Target: a lattice parameter a of 5.0737 Å for TaNbN2 (P-6), within 0.0080 Å. I vary the share of Nb replaced by V and calculate with PET-OMat-S, using UPET 0.3.1. Only 0, 33.3, 66.7 and 100 % can be computed, so I stay with those.

I begin with 66.7 % and get 5.1455 Å.

Too high. One run does not show which way to go, so I try 100 %. It gives 5.0786 Å.

That meets the target of 5.0737 Å, and I end the search.